### Finding a crystal among crystals that contain lanthanum that has the wanted longitudinal speed of sound

This entry follows a search through 12 crystals that contain lanthanum for a longitudinal speed of sound of 2.0 km/s, within 0.2 km/s. Each candidate is calculated in turn with r2SCAN, using the unnamed plane-wave code. The mean nearest-neighbour distance of every candidate is already known from earlier calculations:

```
candidate	structure	mean nearest-neighbour distance (Å)
LaMg2	cubic Laves	3.29
LaSb	rock salt	3.28
LaYAl2O6	P4/mmm	2.02
LaNbO4	C2/c	1.97
KLaHfO4	P4/nmm	2.17
LaSc3N4	Cmmm	2.31
LaSc2S4Br	P4/mmm	2.58
KLaSn2O6	P4/mmm	2.18
CaLa2MnO6	R-3	2.04
LaNbSiGeO8	I-4m2	1.78
LaWO4	Cmmm	2.03
Ac3La	Cu3Au type	3.96
```

Among crystals that contain lanthanum, a larger mean nearest-neighbour distance has mostly gone with a lower longitudinal speed of sound in earlier results, and the search uses that as a guide. A first calculation for LaYAl2O6 gives a longitudinal speed of sound of 8.3 km/s. Too high. We move to a larger mean nearest-neighbour distance and try Ac3La (3.96 Å), which gives 2.1 km/s. So this is the crystal we were looking for.